Which of 15 crystals that contain mercury has a volume per atom of 32.796 Å³, within 0.500 Å³? The candidates are calculated one by one with LDA in CP2K 2026.2.

Prior to the search, the mean atomic mass of each candidate is known. These values are given below.

| candidate | structure | mean atomic mass (u) |
|---|---|---|
| Zn2CdHgSe2S2 | P3m1 | 83.23 |
| HgS | rock salt | 116.33 |
| GaHgSeS | R3m | 95.34 |
| HgO | P3_221 | 108.29 |
| Mg3Hg2Te3S2 | Cm | 92.10 |
| Hg3Bi2 | Pn-3m | 203.95 |
| Hg2PBr | R3m | 128.01 |
| Cu2HgSiTe4 | Aem2 | 108.27 |
| Cd3HgSe4 | P-43m | 106.71 |
| ZnHgSeS | R3m | 94.25 |
| Rb2HgSnTe4 | I-42m | 125.08 |
| HgTe | rock salt | 164.09 |
| Zn2CdHgS4 | Pm | 71.50 |
| ZnCd2Hg2Te5 | R3m | 132.94 |
| HgPbSeS | Pmm2 | 129.71 |

Earlier results for crystals that contain mercury show that those with a higher mean atomic mass mostly have a larger volume per atom. This guides the choice of candidates. Starting with Zn2CdHgSe2S2, the calculation gives a volume per atom of 23.117 Å³. The result lies below the target. Moving to a higher mean atomic mass, the next candidate is HgPbSeS, at 129.71 u, and it gives 30.482 Å³. A straight line through the last two results puts the target at a mean atomic mass of about 144.31 u. ZnCd2Hg2Te5 comes nearest among those left, at 132.94 u. It gives 32.429 Å³. The search is complete, since this crystal meets the target, 32.796 Å³.